### Cs2KInI6 (Fm-3m): matching a target in-plane stress by adjusting the biaxial strain in the (001) plane

Using MACE 0.3.16 with MACE-MPA-0, we search for the biaxial strain in the (001) plane at which Cs2KInI6 (Fm-3m) has an in-plane stress of 0.46 GPa, to within 0.06 GPa. Runs can be done at -2.4, -1.2, +1.2 and +2.4 %, but not at any setting in between or beyond.

We start at +1.2 % and get 0.26 GPa. Physics helps here: more stretching needs more tensile stress. As the current value is too low, we move to +2.4 %. The result is 0.48 GPa. This result is close enough, so no further runs are needed. For exactly 0.46 GPa, interpolation between the runs gives a setting of about +2.29 %.